Among 9 crystals of space group Pnnm, we look for a Debye temperature of 166 K, allowing 10 K. Candidates are calculated one after another with PBEsol in VASP 6.6.1. Earlier calculations give the volume per atom of each candidate, listed below.

| candidate | volume per atom (Å³) |
|---|---|
| InSe | 25.5 |
| RuAs2 | 16.6 |
| CdCl2 | 24.3 |
| RuSe2 | 18.0 |
| RuP2 | 14.3 |
| RuBi2 | 23.5 |
| MgCl2 | 21.3 |
| CaCl2 | 27.3 |
| SrCl2 | 32.6 |

For crystals of space group Pnnm, earlier results suggest that the Debye temperature is mostly lower where the volume per atom is larger, and the search follows this trend. We start with CdCl2, which gives 208 K. The value is above the target. The next candidate should have a larger volume per atom. InSe has 25.5 Å³, and it gives 198 K. Drawing a straight line through the latest two results gives a volume per atom of about 29.3 Å³. We calculate CaCl2 (27.3 Å³) and obtain 258 K. The result for CaCl2 moved away from the target, against the rule of thumb, so the volume per atom is not all that counts. We continue the search. To bring the value down, the search moves to a larger volume per atom and takes SrCl2 (32.6 Å³), which gives 166 K. That matches the target of 166 K, so this is the crystal sought.